The volume per atom of W4Mo3 (C2/m) should come to 15.921 Å³ (tolerance 0.008 Å³). The strain along [001] under uniaxial stress is varied, and each setting is calculated with EAM in LAMMPS. We can set up runs at -0.75, 0, +0.75 and +1.5 % and at no other setting.

Starting at 0 %, the calculation gives 15.870 Å³.

So far the value is too low. Known from physics: stretching a crystal usually gives it more volume. Next run uses +0.75 % and gives 15.921 Å³. Target reached, and the search ends after two runs.